Search among films with (110) faces for a crystal with a specified electron affinity

Among 16 films with (110) faces, the aim was to find one with an electron affinity of 4.26 eV within 0.10 eV. The electron affinity was calculated for one candidate at a time with LDA in CP2K 2026.2. Before the properties were calculated, each structure had been relaxed at the r2SCAN level.

Values of the band gap from earlier calculations are given for all candidates in the table that follows.

| candidate | crystal structure | film | band gap (eV) |
|---|---|---|---|
| InAgS2(110) | Pna2_1 | 10.6 Å | 0.641 |
| SnSeS(110) | Imma | 8.0 Å | 0.579 |
| LaVO4(110) | I4_1/amd | 5.3 Å | 3.211 |
| Cs3AlF6(110) | Fm-3m | 6.5 Å | 4.708 |
| AlCuS2(110) | I-42d | 7.4 Å | 1.836 |
| ZnO(110) | zinc blende | 11.3 Å | 1.059 |
| RbKIBr(110) | P4/mmm | 13.8 Å | 3.833 |
| ZrO2(110) | I4_1/amd | 4.2 Å | 2.655 |
| CuInS2(110) | I-42d | 3.9 Å | 1.450 |
| Ga2InP3(110) | Cmc2_1 | 11.6 Å | 1.447 |
| MgSnAs2(110) | I-42d | 4.3 Å | 1.270 |
| BSbO4(110) | I4_1/amd | 4.4 Å | 1.434 |
| MgO(110) | rock salt | 6.0 Å | 1.828 |
| ZnS(110) | zinc blende | 7.6 Å | 2.361 |
| LaSO(110) | Cmce | 10.7 Å | 1.690 |
| Na3BrCl2(110) | I4/mmm | 8.6 Å | 4.516 |

Earlier results for films with (110) faces had shown a tendency for those with a larger band gap to have a smaller electron affinity, and the search made use of this.

The search began with ZnS(110), which gave 3.74 eV.

The next candidate, MgO(110), was chosen for its smaller band gap of 1.828 eV, because the previous value was too low. It gave 3.17 eV.

The result of MgO(110) did not follow the expected trend and moved away from the target. This indicated that the band gap did not account for everything, and the search proceeded. As the last result was too low, the search moved to a smaller band gap and took InAgS2(110) (0.641 eV), giving 5.30 eV.

A straight line through the last two results placed the target at a band gap of about 1.221 eV. Of the remaining candidates, MgSnAs2(110) came closest (1.270 eV) and gave 4.30 eV.

This matched the target of 4.26 eV within the tolerance, so this crystal was the one being looked for.